Finding the biaxial strain in the (0001) plane that gives AlN (wurtzite) a chosen volume per atom

Calculations with MEAM, run in LAMMPS, can tell us at which biaxial strain in the (0001) plane the volume per atom of AlN (wurtzite) comes to 10.265 Å³, within a tolerance of 0.020 Å³. It helps to keep in mind that the calculations cover just -2, -1, 0, +1 and +2 %, and nothing beyond these settings.

We begin at +2 %, which gives 10.621 Å³. The value so far is too high. Since stretching a crystal usually gives it more volume, the next setting to try is 0 %, on the side this points to. It gives 10.440 Å³. The last two points, joined by a straight line, suggest about -1.9 %. So the next run is at -2 %, the nearest setting, with a result of 10.222 Å³. The target lies between the results at -2 % and 0 %, so the next run is at -1 %, between the two. It gives 10.332 Å³. The target of 10.265 Å³ lies between the results for -2 % and -1 %, two neighbouring settings, but neither of them comes within the tolerance. The closer of the two is -2 %, with 10.222 Å³. A straight line drawn between the two results would reach the target at about -1.6 %.

Taken together, the runs described above look like this, listed in the order they were performed.

```json
[
  {"strain (%)": 2, "volume per atom (Å³)": 10.621},
  {"strain (%)": 0, "volume per atom (Å³)": 10.440},
  {"strain (%)": -2, "volume per atom (Å³)": 10.222},
  {"strain (%)": -1, "volume per atom (Å³)": 10.332}
]
```